The task here is to find the shear strain between [110] and [001] at which Mo (bcc) has a mean nearest-neighbour distance of 2.727 Å, allowing 0.001 Å either way. The calculations use PBE in VASP 6.6.1. I can only run the calculation at the following settings: 0, +0.75, +1.5 and +2.25 %.

My first run is at 0 %. The result is 2.737 Å.

My first run used a setting at the end of the range, and its value came out too high. Only settings on one side remain, so I try +1.5 % next, which gives 2.717 Å.

If I draw a straight line through the last two results, it meets the target near +0.75 %. I run the closest available setting, +0.75 %, and obtain 2.727 Å.

The result is close enough to the target, so I end the search after three runs.

To close, I list the runs described above in the table below, kept in the order in which I ran them.

```
strain (%)  mean nearest-neighbour distance (Å)
0                                         2.737
1.5                                       2.717
0.75                                      2.727
```